Calculations with r2SCAN in the unnamed code determine at which biaxial strain in the (001) plane the minimum direct gap of MgPb2TeO6 (Fm-3m) comes to 3.37 eV within 0.01 eV. The available settings are limited to -0.75, 0, +0.75 and +1.5 %.

Our starting point is -0.75 %, with a result of 3.47 eV.

The result at the extreme setting exceeds the target, which leaves settings on a single side. Of these, 0 % is the next to run, and it returns 3.45 eV.

A further step in the same direction, to +1.5 %, gives 3.30 eV.

The last two runs define a straight line that meets the target at about +0.80 %. We therefore calculate at +0.75 %, the nearest option, which gives 3.37 eV.

At +0.75 %, the value of 3.37 eV lies within the tolerance, so the search stops here after four runs.

The next table records the complete sequence of runs described in this section, in the order in which we made them.

<table>
<tr><th>strain (%)</th><th>minimum direct gap (eV)</th></tr>
<tr><td>-0.75</td><td>3.47</td></tr>
<tr><td>0</td><td>3.45</td></tr>
<tr><td>1.5</td><td>3.30</td></tr>
<tr><td>0.75</td><td>3.37</td></tr>
</table>